This section locates the biaxial strain in the (110) plane at which the calculated volume per atom of Cu3N (ReO3 type) equals 13.687 Å³, within 0.020 Å³. All runs use r2SCAN in VASP. No setting other than -1.6, -0.8, 0, +0.8 and +1.6 % can be sampled.

A first calculation at 0 % returns 13.650 Å³. +1.6 % is chosen next because the value is too low and stretching a crystal usually gives it more volume. This run gives 13.849 Å³. As the target falls between the values at 0 % and +1.6 %, we try +0.8 %, which gives 13.749 Å³. The target of 13.687 Å³ lies between the results for the neighbouring settings 0 % and +0.8 %, but neither is within the tolerance. The closest is 0 %, with 13.650 Å³. Linear interpolation between the two places the target at about +0.30 %.